SiGe (zinc blende): the share of Si replaced by Sn that gives a mean nearest-neighbour distance of 2.46 Å within 0.01 Å is sought. Each run uses AM05 in VASP. The available settings are 0, 25, 50, 75 and 100 %, and no others can be run.

The starting run, at 75 %, yields 2.53 Å. Too high, and the direction is not yet known. Second run at 25 %: 2.45 Å. This result is close enough to 2.46 Å, and the search ends. An interpolation puts exactly 2.46 Å at roughly 31.2 %.